Using GPAW 26.7.0 with HSE06@PBE, we search for the biaxial strain in the (001) plane at which the minimum direct gap of SiGeSn2O8 (Cmm2) equals 2.860 eV, allowing 0.010 eV. The crystal structures were relaxed beforehand with PBE. Runs can be performed at -1, 0, +1 and +2 %, but not at any intermediate setting.

A first run at 0 % gives 2.940 eV. This is too high, and one run does not show which way to go, so we try +1 %, which gives 2.858 eV. This is within the tolerance, so the search ends here after two runs.